Which number of layers brings the minimum direct gap of SnPbO2 (P4/nmm) to 2.5 eV within 0.1 eV? LDA runs in Quantum ESPRESSO decide it. Relaxation of the structures was done earlier, with rev-vdW-DF2. Only 1, 2, 3 and 4 layers are available as settings.

First run at 4 layers: 1.6 eV. With the first run at an end of the range and its value too low, only one direction is left. Running 2 layers gives 2.1 eV.

The last step helped but fell short, so 1 layer is next, giving 2.5 eV. This is within tolerance, and the search ends after three runs.

The runs described above are listed below in the order they were made.

```
layers,minimum direct gap (eV)
4,1.6
2,2.1
1,2.5
```